Adjusting strain along [010] under uniaxial stress to reach a chosen uniaxial stress in SnSiO4 (P2)

Goal for SnSiO4 (P2): find the strain along [010] under uniaxial stress that gives a uniaxial stress of -0.72 GPa, to within 0.06 GPa. Runs are done in UPET at the PET-OMat-S level. Runs can be done only at -2, -1, +1 and +2 %.

Starting at -1 %, the calculation gives -0.45 GPa.

More stretching needs more tensile stress. With the value too high, that points to -2 % as the next setting. Result: -0.70 GPa. That is within the tolerance of the target, so the search stops here.